# Finding the strain along [110] under uniaxial stress at which TiZn2Pd (Heusler) reaches a given volume per atom

At which strain along [110] under uniaxial stress does the volume per atom of TiZn2Pd (Heusler) reach 13.828 Å³, within 0.005 Å³? AM05 calculations in SIESTA answer this. Calculations are available only at the following settings: 0, +0.8, +1.6 and +2.4 %.

Starting at +2.4 %, the value comes out as 13.940 Å³. It is known that stretching a crystal usually gives it more volume. As the value is too high, the search moves to +1.6 % and obtains 13.886 Å³. The last two runs, joined by a straight line, meet the target at about +0.74 %. The run at +0.8 %, the nearest available, gives 13.841 Å³. The last step fell short of the target, so the search continues to 0 %, which gives 13.828 Å³. The target of 13.828 Å³ is thus met within the tolerance, and the search stops here.